At what biaxial strain in the (001) plane does V3MoSe8 (C2/m) reach a maximum atomic spin moment of 1.057 μB, within 0.008 μB? I addressed this with a series of LDA calculations in SIESTA. Before these calculations, I had relaxed all structures with PBEsol. Calculations can be carried out only at the following settings: -2.4, -1.6, -0.8 and 0 %.

The initial calculation at 0 % resulted in 1.145 μB. Starting from an extreme setting gave a value that was too high. With every remaining setting on one side, −0.8 % was tried next, and the result was 1.103 μB. A straight line through the last two runs reaches the target at about −1.68 %. The nearest available setting is −1.6 %, which gave 1.053 μB. With this value inside the tolerance, I stopped the search after three runs in total.